Finding the right strain along [11-20] under uniaxial stress for a chosen transverse strain in SiSnC2 (P6_3mc)

The goal is a transverse strain of −0.27 % for SiSnC2 (P6_3mc), give or take 0.03 %. The question is what strain along [11-20] under uniaxial stress gets there. We use PBEsol calculations in VASP 6.6.1 to find out. Runs were possible at a fixed set of settings only. These were -1.5, -0.75, +0.75 and +1.5 %.

The search begins at −0.75 %, with a result of 0.14 %.

The current value is too high. Here the physics helps, since a crystal that is stretched in one direction usually shrinks across it. The next setting is therefore +1.5 %. It gives −0.29 %.

The target is reached, and the search ends after two runs.